Choosing the pressure that gives BaTiO3 (P4mm) a target lattice parameter a

We want the pressure that brings the lattice parameter a of BaTiO3 (P4mm) to 3.992 Å, with a tolerance of 0.002 Å. To find it, we run calculations with PBE in GPAW 26.7.0 at several settings. The available settings are limited to 0, 2.5, 5 and 7.5 GPa.

Run one is at 2.5 GPa and yields 3.989 Å.

So far the result is too low. Here it helps that pressure usually shortens the lattice parameters. Following that, we move to 0 GPa, which gives 3.997 Å. Here the search runs out of settings. Between the neighbours 0 GPa and 2.5 GPa the result passes through 3.992 Å, but neither lands within the tolerance. We report 2.5 GPa as the closest, with 3.989 Å, and note that a straight line between the two results meets the target at about 1.6 GPa.